The search looks for the share of Ag replaced by Cu that brings the density of ZrTiAg (P4/nmm) to 6.932 g/cm³ within 0.040 g/cm³, using PBEsol calculations in the unnamed plane-wave code. Only the settings 0, 25, 50, 75 and 100 % are available for runs.

Run 1 at 25 %: 7.217 g/cm³. To find the direction from a result that is too high, a second run is made at 75 %, giving 6.857 g/cm³. The target lies between the results at 25 % and 75 %, so the next run is at 50 %, between them. It gives 7.047 g/cm³. Between 50 % and 75 %, two neighbouring settings, the result passes 6.932 g/cm³ without either run falling within the tolerance. The best available setting is 75 %, with 6.857 g/cm³, and a linear estimate puts the target at about 65 %.